# Using the strain along [0001] under uniaxial stress to bring the band gap of Si2Ge (P3m1) to a chosen value

We used VASP with G0W0@PBE to work out which strain along [0001] under uniaxial stress gave Si2Ge (P3m1) a band gap of 0.82 eV, allowing 0.02 eV either way. The structures we used had already been relaxed with PBEsol, a different method from the one used here. Only the settings -3, -2, -1 and 0 % are admissible for the calculations.

We started at 0 % and got 0.92 eV. That first run, at the outermost setting, gave a value that was too high. Nothing lay past it, so we went the other way to -1 %, and the result was 0.82 eV. This result was close enough to the target of 0.82 eV, and the search ended after two runs.